This example searches among 8 crystals of space group Cm that contain nitrogen. The goal is an effective hole mass of 0.654 mₑ, within 0.010 mₑ. Each run calculates one candidate with rSCAN in VASP 6.6.1. All structures were first relaxed. This was done with r2SCAN.

The table lists the minimum direct gap for each candidate. These values come from earlier calculations.

```
candidate	minimum direct gap (eV)
Al2Ga3InN6	2.272
YSc4GaN6	0.904
Y3Sc2AlN6	0.938
AlGa3B2N6	3.231
Al5GaP4N2	0.652
Sc5InN6	2.264
YSc4AlN6	0.818
YScAlInN4	2.169
```

Among crystals of space group Cm that contain nitrogen, a larger minimum direct gap mostly goes with a larger effective hole mass. This is known from earlier results, and it guides our choice.

We start with Al5GaP4N2. The result is 0.631 mₑ. Too low. We move to a larger minimum direct gap and choose YSc4AlN6 (0.818 eV). This gives 0.368 mₑ. For YSc4AlN6 the value moved the wrong way. The rule of thumb fails here. The minimum direct gap alone does not decide the result. We continue. We are too low. A crystal with a larger minimum direct gap should help. AlGa3B2N6 has 3.231 eV and gives 0.658 mₑ. This matches the target of 0.654 mₑ, so this crystal is the answer.